Target: a mean nearest-neighbour distance of 2.1595 Å (tolerance 0.0010 Å) for SrZrO3 (Imma), adjusted through the biaxial strain in the (001) plane. Method: PET-OMat-S+D3(BJ), UPET. Calculations are available only at -2.4, -1.6, -0.8 and 0 %.

Starting at 0 %, the calculation gives 2.1783 Å. The result is too high. The side of the next step is fixed by the fact that stretching a crystal usually moves its atoms apart, and the run at −0.8 % gave 2.1726 Å.

The last two results, connected by a straight line, meet the target at about −2.64 %. At −2.4 %, the closest available setting, the result is 2.1589 Å. The result agrees with the target of 2.1595 Å within the tolerance, so no further runs were made.